The search covers 11 films with (001) faces that contain silicon. Target: a density of states near the Fermi level of 1.10 states/eV per atom, within 0.01 states/eV per atom. Each candidate is calculated in turn, with PBEsol in GPAW.

Earlier calculations give the mean nearest-neighbour distance of each candidate:

```
candidate         crystal structure                    film  mean nearest-neighbour distance (Å)
Ta2NbSi2Ge4(001)               C222                  13.4 Å                               2.6122
CoPtSiGe(001)                  P2_1                   5.5 Å                               2.3681
BaSi(001)                      Cmcm                   6.1 Å                               2.8596
Ta2NbSi3Ge3(001)                 C2                  20.0 Å                               2.5756
HfMo2Si6(001)                  C222                  19.5 Å                               2.5356
Ni3SiGe2(001)                     –  9 Å, Si at the surface                               2.2915
NbGaSi2(001)                   P2_1                  15.0 Å                               2.5442
Ta3Si5Ge(001)                    C2                  13.2 Å                               2.5767
TiNiSi2(001)                   Pmmn                   4.8 Å                               2.3572
ZrSi2(001)                     Cmcm                   5.5 Å                               2.5279
TiMoSi(001)                       –  7 Å, Mo at the surface                               2.5523
```

Earlier results cover films with (001) faces that contain silicon. In these, the density of states near the Fermi level is mostly higher where the mean nearest-neighbour distance is larger. The search uses this as a guide.

The search starts with Ta2NbSi2Ge4(001). The result is 0.68 states/eV per atom.

That is too low. The next candidate has a larger mean nearest-neighbour distance: BaSi(001), at 2.8596 Å. It gives 1.10 states/eV per atom.

This is the crystal sought. The search ends after two runs.